Selecting from aluminium-doped crystals by maximum gap near the Fermi level

Among 12 aluminium-doped crystals, we seek one with a maximum gap near the Fermi level of 0.51 eV (within 0.07 eV). Candidates are calculated singly, with PBEsol in GPAW, until one meets this. For each candidate, the distance to the site's neighbours is already known from previous calculations. These values are collected below.

\begin{tabular}{lrrr}
\hline
candidate & crystal structure & defect & mean distance to neighbours (Å) \\
\hline
Zn6TeSeS4 & R3 & Al-doped, cell of 24 atoms & 2.392 \\
ZnCd5Se6 & R3 & Al-doped, cell of 24 atoms & 2.451 \\
SiGe3 & R3m & Al-doped, cell of 28 atoms & 2.465 \\
Zn3P2S8 & P-4n2 & Al-doped, cell of 26 atoms & 2.279 \\
ZnCd3Se4 & P-43m & Al-doped, cell of 32 atoms & 2.437 \\
ZnS & P6\_3mc & Al-doped, cell of 36 atoms & 2.292 \\
CsGeBr3 & R3m & Al-doped, cell of 35 atoms & 2.584 \\
CaMgFeH6 & F-43m & Al-doped, cell of 36 atoms & 1.728 \\
Si5Ge6Sn & Pmm2 & Al-doped, cell of 24 atoms & 2.459 \\
ZnCdSeS & Pmm2 & Al-doped, cell of 32 atoms & 2.370 \\
MgZn2CdS4 & R3m & Al-doped, cell of 32 atoms & 2.323 \\
Ge2SiN4 & Imma & Al-doped, cell of 28 atoms & 1.977 \\
\hline
\end{tabular}

Earlier results for aluminium-doped crystals show that those with a larger distance to the site's neighbours mostly have a smaller maximum gap near the Fermi level. This guides the choice of the next candidate. We start with Al-doped ZnCd3Se4. Its maximum gap near the Fermi level is 0.63 eV. Since the value exceeds the target, the next candidate should have a larger distance to the site's neighbours. This is Al-doped SiGe3, at 2.465 Å, which yields 0.21 eV. That is too low, so the next candidate is a crystal with a smaller distance to the site's neighbours: Al-doped ZnCd5Se6, whose distance to the site's neighbours is 2.451 Å. It gives 0.50 eV. The result fits the target, so this is the crystal in question. In all, three runs were made.